## Pressure as a means to set the volume per atom of LaPd3B (Pm-3m)

At which pressure does the volume per atom of LaPd3B (Pm-3m) come to 16.04 Å³, within 0.08 Å³? This is answered with r2SCAN in VASP. Runs are available only at 0, 4, 8 and 16 GPa.

The search starts at 0 GPa. This gives 16.95 Å³. The next run uses 8 GPa and gives 16.09 Å³. This choice follows from the last result, which was too high, and from the fact that pressure lowers the volume per atom. With this, the target is reached. Two runs were needed in total.